Which biaxial strain in the (0001) plane brings the density of states near the Fermi level of Ta5Al2C3 (R-3m) to a set value?

The task is to find the biaxial strain in the (0001) plane at which Ta5Al2C3 (R-3m) has a density of states near the Fermi level of 0.148 states/eV per atom, within 0.003 states/eV per atom. Calculations with r2SCAN in VASP 6.6.1 provide the answer. For this task, you pick your runs from -2, -1, 0, +1 and +2 % and from nothing else.

You start at +1 % and obtain 0.199 states/eV per atom. Too high, and with only one point you cannot tell the direction. The next run, at -1 %, gives 0.147 states/eV per atom.

With this result the search is complete. The interpolated setting for exactly 0.148 states/eV per atom is about -0.96 %.